**Effect of share of As replaced by P on the lattice parameter a of AlGaIn2As4 (Pmm2)**

This search finds the share of As replaced by P that brings the lattice parameter a of AlGaIn2As4 (Pmm2) to 4.2148 Å, with a tolerance of 0.0080 Å. All runs were done with PET-OMat-S in UPET 0.3.1. For this question, the choice is limited to 0, 25, 50, 75 and 100 %, since those are the only settings at which runs are possible.

At 100 %, the result is 4.0418 Å.

Starting from an extreme setting, the first result was too low. Settings on that side are exhausted by definition, so we move inward to 75 %. The result there is 4.0884 Å.

A straight line through the last two runs reaches the target at about 7 %. The nearest available setting is 0 %, which gives 4.2107 Å.

This is acceptably close to the target of 4.2148 Å, so the search is complete.